Determination of the pressure at which HfO2 (Pnma) attains a prescribed volume per atom

Calculations with PBE, performed with Quantum ESPRESSO 7.5, are used to establish at which pressure the volume per atom of HfO2 (Pnma) comes to 9.98 Å³ within 0.01 Å³. The settings open to calculation are restricted to 0, 1.5, 3 and 4.5 GPa.

The first run, at 0 GPa, gives 10.08 Å³. The value obtained so far is too high. Since pressure lowers the volume per atom, the next run is made at 1.5 GPa, which gives 10.01 Å³. A further step in the same direction is needed, and the run at 3 GPa gives 9.94 Å³. Between 1.5 GPa and 3 GPa, which are adjacent among the available settings, the result passes through the target of 9.98 Å³. Neither setting, however, gives a value within the tolerance. The nearest value, 10.01 Å³, is found at 1.5 GPa, and a straight line between the two results meets the target at about 2.1 GPa.